**Target uniaxial stress of NiCu4 (R-3m): search over strain along [0001] under uniaxial stress**

Runs with PBEsol in VASP determine at which strain along [0001] under uniaxial stress the uniaxial stress of NiCu4 (R-3m) comes to -3.065 GPa, within 0.600 GPa. The settings open to calculation are -2.4, -1.2, +1.2 and +2.4 %, and no others.

At -2.4 % the result is -6.654 GPa. The current value is too low. It is known that more stretching needs more tensile stress. The next setting is therefore +1.2 %, giving 3.117 GPa.

Taking the last two runs as a straight line, the target falls at about -1.1 %. The closest setting available, -1.2 %, yields -3.273 GPa. This meets the target within the tolerance. The search ends after three runs.